The aim is to find, among 11 films that contain sodium, one with an ionisation energy of 3.5 eV, to within 0.1 eV. Candidates are calculated one after another with PBEsol, using GPAW. For each candidate, the band gap is already available from earlier work. The table lists them.

```
candidate       crystal structure                    film  band gap (eV)
NaNO2(100)                   Imm2                   3.5 Å            2.8
Na3YCl6(11-20)                R-3                   7.0 Å            4.7
NaS(11-20)               P6_3/mmc                  11.2 Å            1.2
NaAgH2F4(010)                C2/m                   5.3 Å            2.9
NaSb(001)                  P2_1/c                  11.0 Å            0.8
K3Na2Cl5(100)                Immm                   6.2 Å            4.0
Na2ZnSnO4(010)               C2/m                   6.3 Å            1.3
NaAsBrF5(001)                   –  8 Å, Br at the surface            2.9
NaSnN(11-20)               P6_3mc                  10.0 Å            0.7
NaBS2(110)                 P2_1/c                   8.5 Å            2.0
NaLi2H3(10-10)              P-3m1                  13.1 Å            2.7
```

The choice is guided by a trend seen earlier for films that contain sodium. Those with a larger band gap mostly show a higher ionisation energy.

For NaS(11-20), the first candidate, the result is 4.1 eV. Since the value lies above the target, we take NaSnN(11-20), whose band gap is smaller at 0.7 eV. Its result is 3.5 eV. So this crystal meets the target 3.5 eV, and no further candidates need to be checked.